Finding the pressure at which Fe3Pt (Cu3Au type) reaches a target minimum optical phonon frequency

The question is which pressure gives Fe3Pt (Cu3Au type) a minimum optical phonon frequency of 133.93 cm⁻¹, with a tolerance of 1.00 cm⁻¹. MACE-MPA-0 calculations in MACE settle it. The available settings are 0, 3, 6, 9 and 12 GPa. No other setting can be run.

Starting at 0 GPa, the result is 126.53 cm⁻¹. The opening run, at the extreme setting, gave a value below the target. That leaves settings on a single side, and 6 GPa came next, with a result of 136.37 cm⁻¹. The target lies between the results at 0 GPa and 6 GPa, so 3 GPa comes next. It gives 131.37 cm⁻¹. No setting reaches the target. The neighbouring settings 3 GPa and 6 GPa bracket 133.93 cm⁻¹, but neither result is within the tolerance. The closer one is 6 GPa, at 136.37 cm⁻¹, and a straight line between the two results would reach the target at about 4.5 GPa.